For AlH3 (R-3c), the question is which biaxial strain in the (10-10) plane gives a phonon-limited electron mobility at 300 K normal to the strained plane of 442.2 cm²/(V s) within 0.6 cm²/(V s). It is answered with PBEsol calculations, run in Quantum ESPRESSO 7.5. Mobilities combine HSE06 bands (VASP) with GGA electron–phonon couplings (Quantum ESPRESSO). Only the settings -1, 0, +1 and +2 % are available for runs.

Starting at -1 %, the calculation gives 430.3 cm²/(V s).

A result below the target from the first run, made at an extreme setting, leaves only one side of the range to explore. The search therefore moves to 0 %, where the value is 438.4 cm²/(V s).

The result approached the target but fell short, so the search continues at +1 %, which gives 440.3 cm²/(V s).

A linear estimate from the last two results places the target near +2.0 %, so the next run is at +2 %, the closest setting. It gives 442.5 cm²/(V s).

This is close enough to the target to fall within the tolerance, and the search finishes with four runs.

For reference, all of these runs are collected in the following table in the order they were carried out.

```
strain (%)  phonon-limited electron mobility at 300 K normal to the strained plane (cm²/(V s))
-1                                                                                       430.3
0                                                                                        438.4
1                                                                                        440.3
2                                                                                        442.5
```